Finding the pressure that gives Ta (bcc) a target density

For Ta (bcc), the pressure is changed until the density comes to 16.77 g/cm³, within 0.02 g/cm³. Method: MACE-MPA-0. Program: MACE 0.3.16. Runs are available only at 0, 1.5, 3 and 4.5 GPa.

First run: 3 GPa, giving 16.67 g/cm³. The value is too low, and pressure raises the density. So 4.5 GPa comes next. It gives 16.78 g/cm³. That is close enough to 16.77 g/cm³. Search done after two runs.